Finding the biaxial strain in the (001) plane that gives BPO4 (P1) the wanted minimum direct gap

I looked for the biaxial strain in the (001) plane at which BPO4 (P1) has a minimum direct gap of 7.804 eV, within 0.005 eV. The runs used HSE06@PBE in GPAW. Before these runs, the structures were relaxed with a different method, PBEsol. We can only run it at -3, -2, -1 and 0 %.

I started at 0 %. That gave 7.724 eV. The first run used a setting at one end of the range, and its value was too low. So only settings on one side are left. Next I tried -2 %. It gives 7.804 eV. This lies within the tolerance of the target. The search took two runs.